Search among crystals that contain hafnium for a target transverse speed of sound

Which of 11 crystals that contain hafnium has a transverse speed of sound of 3.30 km/s, within 0.05 km/s? To answer this, we calculated the transverse speed of sound of the candidates one at a time, with SevenNet-0 in SevenNet 0.13.0.

The mean atomic mass of every candidate is already known and is listed in the table below.

```
candidate                  mean atomic mass (u)
Hf4C3O (R-3m)                              95.7
Hf2GeN4 (R3m)                              69.4
YZrHf2 (Pmm2)                             134.3
Sr2HfTaO6 (P4/mmm)                         63.1
ZrHfSn2O6 (R3m)                            60.3
HfSnO3 (cubic perovskite)                  69.0
Hf2VWC4 (C2/m)                             80.0
Hf2TaWC4 (C2/m)                            96.2
Ba3HfTi2O9 (P-3m1)                         55.3
HfSnO4 (Cmmm)                              60.2
ZrHf2N2 (R3m)                              95.2
```

Among crystals that contain hafnium, a higher mean atomic mass has generally gone together with a lower transverse speed of sound in earlier results, so the search was steered accordingly. For YZrHf2, the first candidate, the transverse speed of sound turned out to be 1.06 km/s. Since the value lay below the target, the next candidate was Sr2HfTaO6, which has a lower mean atomic mass of 63.1 u, and its calculation returned 3.07 km/s. This is too low, so we turned next to a crystal with a lower mean atomic mass, namely HfSnO4, whose mean atomic mass is 60.2 u. It gave 3.28 km/s. This is the crystal that was sought, so the search ended here after three runs.